This entry searches 10 crystals that contain carbon for a minimum direct gap of 4.610 eV, within 0.200 eV. Each candidate is calculated in turn with PW91 in GPAW. Structures were relaxed beforehand with PBE. The mean atomic mass of each candidate is already known and listed below.

| candidate | mean atomic mass (u) |
|---|---|
| ZnCO3 (R-3c) | 25.1 |
| Si2CO6 (C222) | 18.2 |
| Ag2CO3 (P2_1/m) | 46.0 |
| Na2PtC2 (P-3m1) | 53.0 |
| MgCN2 (R-3m) | 16.1 |
| Sn2CO6 (C222) | 38.4 |
| SnC (P6_3mc) | 65.4 |
| HfSiC2 (P3m1) | 57.6 |
| HfC (P6_3mc) | 95.3 |
| CO2 (P4_12_12) | 14.7 |

Among crystals that contain carbon, those with a higher mean atomic mass mostly have a smaller minimum direct gap. The search uses this as a guide.

The first run is for HfC. Its minimum direct gap is 0.874 eV. The value falls short. Moving to a lower mean atomic mass, the next candidate is HfSiC2 (57.6 u). It gives 0.941 eV. Below the target. The search turns to Si2CO6, whose mean atomic mass is 18.2 u, a lower value. Its result is 6.140 eV. The last two points, joined by a straight line, reach the target near a mean atomic mass of 29.8 u. ZnCO3 is the nearest candidate left (25.1 u). It gives 4.491 eV. That is close enough to 4.610 eV. This crystal is the one looked for.